A search for a target electron affinity of SiC (zinc blende) by adjusting the thickness of a hydrogen-capped film with (110) faces

The aim is to find the thickness of a hydrogen-capped film with (110) faces at which the electron affinity of SiC (zinc blende) reaches 2.4 eV, within 0.1 eV. Calculations with PBE in CP2K are used to answer this. At settings other than 6.2, 7.7, 9.3 and 10.8 Å, no runs could be done.

At 7.7 Å, the first calculation gives 2.8 eV. Too high so far, and with only one run the direction is not known. A second run at 10.8 Å gives 3.1 eV. Because the last step went the wrong way, the next run is at 6.2 Å instead. The result is 2.5 eV. This is within the tolerance, so the search ended after three runs.